Searching crystals of space group P3m1 that contain phosphorus for a target maximum zone-centre phonon frequency without LO shift

Among 15 crystals of space group P3m1 that contain phosphorus, the aim is to find a crystal with a maximum zone-centre phonon frequency without LO shift of 321.70 cm⁻¹, within 10.00 cm⁻¹. The calculations use PET-OMAD-S in UPET and treat one candidate at a time.

The following table lists the bulk modulus of each candidate, taken from earlier calculations.

| candidate | bulk modulus (GPa) |
|---|---|
| Ga6PN5 | 152.2 |
| Ga3AsP2 | 73.3 |
| AlGa3P4 | 78.2 |
| AlIn2AsP2 | 65.4 |
| BaSrHgP2 | 42.8 |
| Al2GaPN2 | 131.6 |
| Ga3BiSbP | 51.2 |
| Ga2InBiP2 | 57.0 |
| Mg2CuAsP | 65.8 |
| Ga6Sb2AsP3 | 63.8 |
| Al2InP2N | 93.2 |
| AlGa5In2P8 | 74.2 |
| AlIn2Sb2P | 50.2 |
| In3SbPN | 62.6 |
| Al6As5P | 69.8 |

The search is guided by earlier results for crystals of space group P3m1 that contain phosphorus, in which those with a higher bulk modulus mostly also have a higher maximum zone-centre phonon frequency without LO shift.

The first candidate is Al2GaPN2, and its maximum zone-centre phonon frequency without LO shift comes out as 708.53 cm⁻¹.

This is above the target, and AlIn2Sb2P is chosen next for its lower bulk modulus of 50.2 GPa. It yields 316.59 cm⁻¹.

This matches the target of 321.70 cm⁻¹, so the search stops with this crystal.